For 8 crystals of space group Pmmm that contain oxygen, the lattice parameter a is calculated with PET-OMAD-S+D3(BJ) in UPET, candidate by candidate, until one reaches 3.003 Å within 0.040 Å.

The table below gives the known mean atomic mass for every candidate.

```
candidate   mean atomic mass (u)
HfTiSi2O8                   34.2
SrHfTiPbO6                  61.7
HfSn3O8                     55.2
SrCaTiSnO6                  39.0
ZrHfGe2O8                   45.2
Mg3ZnO4                     25.3
HfTi3O8                     37.5
Si3GeO8                     23.7
```

The choice of candidate follows a trend from earlier results for crystals of space group Pmmm that contain oxygen: where the mean atomic mass is higher, the lattice parameter a is mostly larger as well.

Calculation of HfSn3O8 comes first and gives 3.540 Å.

With the value too high, SrCaTiSnO6 follows, with a lower mean atomic mass of 39.0 u. It yields 3.941 Å.

Contrary to the rule of thumb, SrCaTiSnO6 lies further from the target, which shows that mean atomic mass alone does not decide. The search goes on. Since the value is above the target, a crystal with a lower mean atomic mass is chosen next. This is Si3GeO8, at 23.7 u, and it gives 2.723 Å.

From the last two results, a linear estimate puts the target at about 27.2 u in mean atomic mass. Among those left, Mg3ZnO4 is nearest at 25.3 u, and its result is 2.972 Å.

This crystal meets the target of 3.003 Å, found after four runs.